Screening crystals that contain gallium by formation energy

Which of 10 crystals that contain gallium has a formation energy of -2.6421 eV/atom, within 0.1000 eV/atom? The formation energy is calculated with PBEsol in the unnamed plane-wave code, one candidate at a time.

Before the search, the volume per atom of each candidate is known from previous calculations, as listed below.

```
candidate   structure  volume per atom (Å³)
GaIn        CsCl type                21.972
Ga3PO7            R3m                11.108
Ga2FeS4         P-42m                20.122
GaIn4Sb2P3         Cm                27.531
AlGa3Bi3N        Pmm2                24.781
GaIn2Sb2As       Imm2                30.293
GaIn3Sb2P2       Cmm2                28.260
ScAl2GaO6          Cm                 9.903
AlGa3In2N6       P3m1                12.550
GaGeBiSe4       I-4m2                24.855
```

For crystals that contain gallium, earlier results link volume per atom and formation energy: where the volume per atom is larger, the formation energy is mostly higher. This trend guides the choice.

The first candidate is Ga2FeS4, with a formation energy of -0.5666 eV/atom. Too high, so we move to a smaller volume per atom. For Ga3PO7, with 11.108 Å³, the result is -2.0636 eV/atom. The value exceeds the target. A crystal with a smaller volume per atom is next, ScAl2GaO6 with 9.903 Å³, and it gives -2.8236 eV/atom. The search ends without a match. From the results so far and the rule that guided the search, the wanted crystal should have a volume per atom between 9.903 Å³ and 11.108 Å³. None of the untried candidates falls in that range. The closest result is that of ScAl2GaO6, with -2.8236 eV/atom.